Identifying a crystal with a given volume per atom among crystals of space group P6_3/mmc

Using PBEsol in CP2K, we calculate the volume per atom of 9 crystals of space group P6_3/mmc one by one until a value of 20.355 Å³, within 0.300 Å³, is found. As a guide, the known values of the mean atomic mass are listed below for each candidate.

```
candidate  mean atomic mass (u)
V2PC                         36
InCuO2                       53
Ga2Re                       109
LaCrGe3                      82
AgAu2                       167
Zr2SN2                       49
Nb2PC                        57
Na2CO3                       18
Au2Sn                       171
```

For crystals of space group P6_3/mmc, earlier results indicate that the volume per atom is mostly larger when the mean atomic mass is higher. The search makes use of this. The search begins with InCuO2. Its volume per atom is 13.905 Å³. This is too low, so a crystal with a higher mean atomic mass comes next: Au2Sn, whose mean atomic mass is 171 u. It gives 20.180 Å³. No further crystals need to be examined, since this one meets the target within the tolerance.